## Finding a crystal with a set band gap among films that contain zinc

Candidates: 11 films that contain zinc. Wanted: a band gap of 2.389 eV, allowing 0.100 eV. Each is calculated in turn with PBE in GPAW 26.7.0.

Table of mean nearest-neighbour distances for the candidates, taken from earlier calculations:

| candidate | crystal structure | film | mean nearest-neighbour distance (Å) |
|---|---|---|---|
| Li2ZnAu2Sn(10-10) | – | 8 Å, Zn at the surface | 2.76 |
| SrZnPdSi2(100) | I-4m2 | 8.5 Å | 2.60 |
| ZnCu2(100) | C2/m | 15.7 Å | 2.56 |
| ZnCd2S3(100) | I-4m2 | 4.1 Å | 2.38 |
| ZnS(110) | zinc blende | 5.8 Å | 2.30 |
| Zn3Ge(100) | I4/mmm | 6.0 Å | 2.75 |
| MgZn(001) | C2/m | 4.6 Å | 2.78 |
| MgZnSeS(11-20) | P3m1 | 4.1 Å | 2.33 |
| ZnP2O6(001) | C2/c | 9.5 Å | 1.59 |
| SrZn2As2(11-20) | P-3m1 | 4.3 Å | 2.60 |
| ZnCd2Te3(100) | I-4m2 | 9.1 Å | 2.72 |

In earlier results for films that contain zinc, a smaller band gap was mostly found together with a larger mean nearest-neighbour distance. This steers the choice.

Run 1: Li2ZnAu2Sn(10-10), with a band gap of 0.000 eV. Result below target. Next candidate ZnS(110), whose mean nearest-neighbour distance of 2.30 Å is smaller. It gives 2.419 eV. This is the crystal sought (target 2.389 eV). Search stopped after two runs.